# Finding the pressure that gives P4S5 (P2_1/m) a set density

The question is which pressure brings the density of P4S5 (P2_1/m) to 2.62 g/cm³, within 0.02 g/cm³. Each run uses r2SCAN+D3(BJ) in GPAW. Runs can be made at 0, 1, 2 and 3 GPa and at no other settings.

The search starts at 0 GPa and gets 2.31 g/cm³.
It is known that pressure raises the density. With the current value too low, the next setting is 2 GPa, giving 2.54 g/cm³.
On a straight line through the last two points, the target lies at about 2.7 GPa. A run at the nearest setting, 3 GPa, gives 2.62 g/cm³.
That meets the target of 2.62 g/cm³ within tolerance. The search stops here, after three runs.

The runs above, in sequence:

```
pressure (GPa)  density (g/cm³)
0                          2.31
2                          2.54
3                          2.62
```